## Screening crystals that contain zirconium by mean nearest-neighbour distance

Among 12 crystals that contain zirconium, I want one whose mean nearest-neighbour distance is 2.738 Å, within 0.030 Å. I run WC in GPAW, one candidate after another.

I already have the mean atomic mass for each candidate. It is listed here:

| candidate | structure | mean atomic mass (u) |
|---|---|---|
| BaZrGa2O6 | P4/mmm | 46 |
| ZrSF2 | P4/mmm | 40 |
| ZrCoSb | half-Heusler | 91 |
| ZrTiO4 | Pmma | 34 |
| ZrCo2 | cubic Laves | 70 |
| ZrIr2 | cubic Laves | 159 |
| Zr3Al | Pm-3n | 75 |
| ZrO2 | P4_2/mnm | 41 |
| ZrInN2 | P4/nmm | 59 |
| ZrGa5Co | P4/mmm | 71 |
| Sr2ZrTiO6 | P4mm | 41 |
| BaZrAl2O6 | P4/mmm | 38 |

Previous results for crystals that contain zirconium link mean atomic mass and mean nearest-neighbour distance. Those with a higher mean atomic mass mostly have a larger mean nearest-neighbour distance, and I choose on that basis.

I start with ZrSF2. Its mean nearest-neighbour distance comes out at 2.162 Å.

That is below the target. Next is ZrCoSb, with a higher mean atomic mass of 91 u. Result: 2.609 Å.

Below target. The next choice is ZrIr2, with a higher mean atomic mass of 159 u, giving 2.750 Å.

This is the crystal I was looking for.